Biaxial strain in the (001) plane as a control on the density of Cr3Ge (Pm-3n)

The aim here is to find the biaxial strain in the (001) plane at which Cr3Ge (Pm-3n) attains a density of 8.308 g/cm³, to within 0.020 g/cm³. The density is computed with PET-OMAD-S in UPET. No settings other than -2, -1, 0, +1 and +2 % were considered in the runs.

We begin at 0 %, where the calculation yields 8.182 g/cm³. The current value is too low, and the physics offers a clear guide here: stretching a crystal usually lowers its density. Following this, the search turns to -1 %, where the value is 8.299 g/cm³. This meets the target of 8.308 g/cm³ within the tolerance, which concludes the search after two runs.